The question is which of 13 crystals of space group P2_1 has a Young's modulus of 183.2 GPa, within 8.0 GPa. The Young's modulus is calculated for one candidate at a time with PET-OMat-S in UPET 0.3.1. Here is the mean nearest-neighbour distance for each candidate, taken from earlier calculations:

```
candidate	mean nearest-neighbour distance (Å)
Ni2TeCS2	2.0211
MnPtSiGe	2.3878
CoAsP	2.2707
Fe2SiGe	2.3108
CuAgPdSn	2.7475
Pd2Sb2PBr	2.5664
Ir2SiGe	2.4992
Pd2Sb2PCl	2.5391
ZnTl2Br4	2.6975
Al2GaSbN2	2.0651
NiRuSi2	2.3737
TiMnSi2	2.3909
Pd2Sb2PI	2.6067
```

Among crystals of space group P2_1, the earlier results show a trend: a larger mean nearest-neighbour distance mostly comes with a lower Young's modulus. This tells us where to look. The first candidate, CuAgPdSn, gives 78.4 GPa. That is too low, so the next candidate should have a smaller mean nearest-neighbour distance: Ir2SiGe, with 2.4992 Å. It gives 181.1 GPa. So this is the one, and the search ends after two runs.